### Tuning the volume per atom of CoNi3Si8 (Cmmm) by strain along [001] under uniaxial stress

At which strain along [001] under uniaxial stress does the volume per atom of CoNi3Si8 (Cmmm) come to 13.14 Å³, to within 0.01 Å³? This question is addressed through PBE calculations carried out in VASP 6.6.1. Only the settings -1.5, -1, -0.5 and 0 % are open to calculation in the present work.

The initial run was made at 0 % and produced 13.17 Å³. Because stretching a crystal usually gives it more volume, a value that is too high indicates which side of the range to pursue. The run at −1 % was chosen on that basis and yields 13.12 Å³. On a straight-line estimate through the last two results, the target lies at about −0.60 %. The next run was therefore made at −0.5 %, the nearest possible setting, and gave 13.14 Å³. This lies within the tolerance of the target, and the search is concluded after three runs.